Among 16 crystals that contain oxygen, the workflow searches for one with a bulk modulus of 137.77 GPa within 4.00 GPa. The bulk modulus is obtained from MACE-MPA-0 calculations in MACE, one candidate at a time.

Previous calculations have determined the formation energy of each candidate. These values are collected in the table below.

```json
[
  {"candidate": "MgZn2CdO4 (C2)", "formation energy (eV/atom)": -1.7299},
  {"candidate": "Ba2TiRuO6 (C2/m)", "formation energy (eV/atom)": -2.3600},
  {"candidate": "Hf2TiNbO8 (Cmmm)", "formation energy (eV/atom)": -3.2804},
  {"candidate": "LaScIn2O6 (P-6m2)", "formation energy (eV/atom)": -2.4399},
  {"candidate": "Zr6HfGeO16 (C2)", "formation energy (eV/atom)": -3.3153},
  {"candidate": "Sc2Si2O7 (C2/m)", "formation energy (eV/atom)": -3.3351},
  {"candidate": "LaZn3O4 (P-43m)", "formation energy (eV/atom)": -1.8723},
  {"candidate": "TaSi2BiO8 (I-4m2)", "formation energy (eV/atom)": -2.5315},
  {"candidate": "Sr2ZrTiO6 (P4/mmm)", "formation energy (eV/atom)": -3.3052},
  {"candidate": "Si3GeP4SeO (P1)", "formation energy (eV/atom)": -0.4639},
  {"candidate": "HfHgCO (P3m1)", "formation energy (eV/atom)": -0.6398},
  {"candidate": "Mg3Cd5O8 (Pm)", "formation energy (eV/atom)": -1.7347},
  {"candidate": "MgAgBO3 (P6_3/mmc)", "formation energy (eV/atom)": -2.0316},
  {"candidate": "MgHfO3 (R-3)", "formation energy (eV/atom)": -3.3334},
  {"candidate": "NbSnPb2O6 (P4/mmm)", "formation energy (eV/atom)": -1.7952},
  {"candidate": "LiYHf2O6 (P4/mmm)", "formation energy (eV/atom)": -3.2618}
]
```

Previous results for crystals that contain oxygen point to a common trend, in which candidates with a higher formation energy mostly have a lower bulk modulus. This trend is used to pick the next candidate. The search begins with MgZn2CdO4, which gives 97.29 GPa. Since the value is too low, a candidate with a lower formation energy is chosen next. This is TaSi2BiO8, whose formation energy is -2.5315 eV/atom, and its result is 192.07 GPa. By a straight line through the two latest results, the target lies near a formation energy of -2.0723 eV/atom. So next is MgAgBO3, at -2.0316 eV/atom: 114.87 GPa. From the last two points, a straight line predicts a formation energy of roughly -2.1799 eV/atom. The nearest remaining crystal is Ba2TiRuO6, with -2.3600 eV/atom. It yields 138.50 GPa. This value matches 137.77 GPa within the tolerance, so this crystal is the one that was looked for.